### Determining the pressure needed for a given volume per atom of In (I4/mmm)

Our question concerns In (I4/mmm): for which pressure is its volume per atom equal to 25.67 Å³, within a tolerance of 0.10 Å³? We answer it by calculation, using VASP with PBE. The available settings are limited to 0, 1, 2, 3 and 4 GPa, and the answer must be sought among these.

To begin with, we try 1 GPa, and the result is 26.81 Å³.

The current value is too high. From physics we expect the following: pressure lowers the volume per atom. Following this, we continue with 3 GPa and obtain 25.66 Å³.

The result meets the target of 25.67 Å³ within the tolerance, and no further runs are needed.